# Finding the pressure that gives LiO (P6_3/mmc) the wanted mean nearest-neighbour distance

We want to find the pressure at which LiO (P6_3/mmc) has a mean nearest-neighbour distance of 1.760 Å, give or take 0.001 Å. To find it, we run r2SCAN+rVV10 in VASP 6.6.1. We can only run the calculation at a fixed set of settings, namely 0, 1.5, 3, 4.5 and 6 GPa.

The first run, at 0 GPa, gives 1.782 Å. The current value is too high. It is known that pressure usually brings the atoms closer together. Following that, the next setting is 1.5 GPa, with a result of 1.776 Å.

If we draw a straight line through the last two runs, it reaches the target at about 5.5 GPa. The nearest setting we can use is 6 GPa, and that gives 1.760 Å. That meets the target of 1.760 Å within the tolerance. The search took three runs in total.